# Crystals of space group P-6m2 that contain selenium: selection of a crystal with a given maximum atomic spin moment

A crystal with a maximum atomic spin moment of 1.643 μB, within a tolerance of 0.100 μB, is sought among 13 crystals of space group P-6m2 that contain selenium. Calculations are performed one crystal at a time, with PBEsol in VASP. Earlier calculations provide the mean nearest-neighbour distance for every candidate, as shown below.

| candidate | mean nearest-neighbour distance (Å) |
|---|---|
| Mn2TeSe | 2.6629 |
| Fe2TeSe | 2.4540 |
| Mn2SeS | 2.4871 |
| V3Te2Se | 2.6052 |
| Cr3Te2Se | 2.7237 |
| Fe4Te3Se | 2.5059 |
| MnZnSe2 | 2.4949 |
| La2NiP2Se | 2.5194 |
| Mn4Te3Se | 2.7124 |
| V2TeSe | 2.6077 |
| Fe4Sb2TeSe | 2.4873 |
| La2CoP2Se | 2.5356 |
| Fe2SbSe | 2.4239 |

The choice of candidates is guided by earlier results for crystals of space group P-6m2 that contain selenium, in which a larger mean nearest-neighbour distance mostly goes with a larger maximum atomic spin moment.

A first calculation for Fe4Te3Se gave a maximum atomic spin moment of 1.752 μB. Since the value was above the target, MnZnSe2 was tried next, with a smaller mean nearest-neighbour distance of 2.4949 Å. The result was 4.279 μB. Contrary to expectation, MnZnSe2 gave a result further from the target, so the mean nearest-neighbour distance cannot serve as the sole guide. Further candidates are considered. To bring the value down, the search moved to a smaller mean nearest-neighbour distance: Fe2SbSe, with 2.4239 Å, gave 1.231 μB. Joining the last two results by a straight line, the target corresponds to a mean nearest-neighbour distance of approximately 2.4335 Å. The calculation for Fe2TeSe, the nearest remaining candidate at 2.4540 Å, gave 1.700 μB. The value falls within the tolerance, so the search was stopped at this crystal.